## Effect of strain along [001] under uniaxial stress on the mean nearest-neighbour distance of InSe (I4/mcm), with a target value in view

Using r2SCAN in VASP, I look for the strain along [001] under uniaxial stress at which InSe (I4/mcm) reaches a mean nearest-neighbour distance of 2.7839 Å, within 0.0020 Å. I can run calculations only at the following settings: -3, -2, -1 and 0 %.

The first run, at 0 %, gives 2.8186 Å. Result so far: too high. It is known that stretching a crystal usually moves its atoms apart, which points to -2 %. That run gives 2.7962 Å. Drawing a straight line through the last two results puts the target near -3.1 %. At -3 %, the nearest setting, I obtain 2.7852 Å. This result lies within the tolerance of the target, and I stop after three runs.